### Choice of pressure for a target density in CdTe (zinc blende)

The task in this entry is to find the pressure at which the density of CdTe (zinc blende) comes to 6.043 g/cm³, with a tolerance of 0.020 g/cm³. I use PBEsol in Quantum ESPRESSO. Only the settings 0, 1, 2 and 4 GPa are open to calculation.

Beginning with 0 GPa, I get 5.801 g/cm³. The value so far is too low. Since pressure raises the density, I move to 1 GPa, which gives 5.934 g/cm³.

A linear estimate from the last two runs puts the target near 1.8 GPa. I run at 2 GPa, the closest available setting, and get 6.056 g/cm³. With this value inside the tolerance, the search is complete after three runs.